**Finding the pressure that gives Cu (fcc) a chosen lattice parameter a**

Calculations with MEAM, run in LAMMPS, can tell us at which pressure the lattice parameter a of Cu (fcc) comes to 3.5775 Å, within a tolerance of 0.0020 Å. The calculations can only be carried out at a fixed set of settings, namely 0, 1.5, 3 and 4.5 GPa.

A first calculation at 0 GPa yields 3.6133 Å.

The value so far is too high. Since pressure usually shortens the lattice parameters, the next setting to try is 3 GPa, on the side this points to. It gives 3.5891 Å.

If the result changed in a straight line, the target would lie at about 4.4 GPa. The run at 4.5 GPa, the nearest available setting, gives 3.5779 Å.

This is close enough to the target of 3.5775 Å, so the search stops after three runs.

For reference, all the runs mentioned so far are collected here in the order they were made.

| pressure (GPa) | a (Å) |
|---|---|
| 0 | 3.6133 |
| 3 | 3.5891 |
| 4.5 | 3.5779 |